This example searches among 13 crystals that contain lithium. The goal is an effective hole mass of 2.27 mₑ, within 0.08 mₑ. Each run calculates one candidate with PBE in GPAW. Each candidate's band gap is known from earlier calculations and is shown in the table.

```json
[
  {"candidate": "LiO (P-62m)", "band gap (eV)": 1.955},
  {"candidate": "Li2NbSbO6 (R-3)", "band gap (eV)": 2.478},
  {"candidate": "Li3Sb (P6_3/mmc)", "band gap (eV)": 0.510},
  {"candidate": "K2LiSb (Cmcm)", "band gap (eV)": 0.821},
  {"candidate": "Li2SnPbI6 (P4/m)", "band gap (eV)": 1.127},
  {"candidate": "Li3TaTe4O12 (P1)", "band gap (eV)": 2.972},
  {"candidate": "LiAgBrCl (P4/mmm)", "band gap (eV)": 1.061},
  {"candidate": "Li2NbAsO6 (R-3)", "band gap (eV)": 2.226},
  {"candidate": "Li4CuAgP2 (R3m)", "band gap (eV)": 0.629},
  {"candidate": "Li12I2BrCl9 (C2/m)", "band gap (eV)": 3.859},
  {"candidate": "LiTl2Bi3Se6 (C2/m)", "band gap (eV)": 0.414},
  {"candidate": "BaLiPdH3 (P6_3/mmc)", "band gap (eV)": 1.292},
  {"candidate": "Ba2NaLiPd2H6 (P-3m1)", "band gap (eV)": 1.294}
]
```

Earlier results for crystals that contain lithium show that those with a larger band gap mostly have a larger effective hole mass. We use this to choose the next candidate.

We start with K2LiSb. The result is 1.53 mₑ. This is too low. So we pick a crystal with a larger band gap: LiO, with 1.955 eV. It gives 1.53 mₑ. The result lies below the target. So we turn to Li3TaTe4O12, which has a larger band gap of 2.972 eV. Its value is 2.36 mₑ. By a linear estimate, the target needs a band gap of about 2.862 eV. The nearest crystal left is Li2NbSbO6, with 2.478 eV. Its value is 2.27 mₑ. This matches the target of 2.27 mₑ, so this crystal is the answer.